Adjustment of thickness of a film with (100) faces to reach a specified electron affinity for SiO2 (rutile)

The thickness of a film with (100) faces required for the electron affinity of SiO2 (rutile) to reach 3.99 eV, within a tolerance of 0.02 eV, is located by a series of PBE runs in VASP 6.6.1. Only the settings 4.2, 8.5, 12.7 and 16.9 Å were accessible to the calculations.

A value of 4.08 eV results from the initial calculation at 8.5 Å. A value above the target is obtained, so a second point is required to establish the trend. At 12.7 Å, 4.00 eV results. The target of 3.99 eV is thus met within the tolerance, and no further runs were required.